## Search for a target band gap among crystals of three elements

The search seeks, among 12 crystals of three elements, one with a band gap of 3.989 eV to within 0.200 eV, calculating each candidate in turn with r2SCAN in VASP. For each candidate, the mean nearest-neighbour distance from earlier calculations is as follows.

```json
[
  {"candidate": "ZnGa2Te4", "structure": "I-4", "mean nearest-neighbour distance (Å)": 2.643},
  {"candidate": "TiCoBi", "structure": "half-Heusler", "mean nearest-neighbour distance (Å)": 2.593},
  {"candidate": "HfSiO4", "structure": "I4_1md", "mean nearest-neighbour distance (Å)": 1.804},
  {"candidate": "B3AsP2", "structure": "I-4m2", "mean nearest-neighbour distance (Å)": 1.986},
  {"candidate": "SnPb2S3", "structure": "P2_1/m", "mean nearest-neighbour distance (Å)": 2.793},
  {"candidate": "In3As2N", "structure": "I-4m2", "mean nearest-neighbour distance (Å)": 2.438},
  {"candidate": "Ti5V3Cr16", "structure": "P-43m", "mean nearest-neighbour distance (Å)": 2.515},
  {"candidate": "Mg6AuPt", "structure": "P-6m2", "mean nearest-neighbour distance (Å)": 2.862},
  {"candidate": "TiSi3O8", "structure": "P3m1", "mean nearest-neighbour distance (Å)": 1.623},
  {"candidate": "InAg2Sn", "structure": "P4/mmm", "mean nearest-neighbour distance (Å)": 3.096},
  {"candidate": "Zr3Si3N8", "structure": "C2", "mean nearest-neighbour distance (Å)": 1.798},
  {"candidate": "InSiPb", "structure": "P6_3/mmc", "mean nearest-neighbour distance (Å)": 3.056}
]
```

Candidates are selected according to a trend among crystals of three elements: earlier results show that a larger mean nearest-neighbour distance mostly goes with a smaller band gap.

Calculation begins with ZnGa2Te4, whose band gap is 1.472 eV.

Since the value is too low, HfSiO4 follows, with its smaller mean nearest-neighbour distance of 1.804 Å. The result is 3.960 eV.

The search ends here, as this crystal fulfils the requirement.